Locating a chosen volume per atom among crystals that contain cerium

The goal is a crystal with a volume per atom of 17.084 Å³, within 0.300 Å³. The candidates are 11 crystals that contain cerium. We compute them one after another with PBEsol in GPAW 26.7.0. Each candidate is listed with its known mean atomic mass.

| candidate | structure | mean atomic mass (u) |
|---|---|---|
| CeFeSi | P4/nmm | 75 |
| CeRuPO | P4/nmm | 72 |
| CeGa2Pd2 | P4/nmm | 98 |
| CeHf3O8 | Pm-3m | 67 |
| CeHfN2 | P4/mmm | 87 |
| LaCeCu4 | F-43m | 89 |
| CeSn3 | Cu3Au type | 124 |
| CeCo2Ge2 | I4/mmm | 81 |
| LaCeRu4 | F-43m | 114 |
| CeIr3 | R-3m | 179 |
| CeGa2 | P6/mmm | 93 |

Earlier results for crystals that contain cerium show that a higher mean atomic mass mostly goes with a larger volume per atom. This trend guides the choice of candidates.

Our first candidate, CeCo2Ge2, yields 15.825 Å³. The value lies below the target, so we move to a higher mean atomic mass. CeGa2 has 93 u and gives 21.281 Å³. Fitting a straight line to the last two results gives a mean atomic mass of about 84 u. Of the candidates left, CeHfN2 lies closest with 87 u. The calculation returns 13.461 Å³. This falls short of the target. The next candidate has a higher mean atomic mass. We choose LaCeCu4, with 89 u, which yields 17.080 Å³. It matches 17.084 Å³ within the tolerance. The search ends after four runs.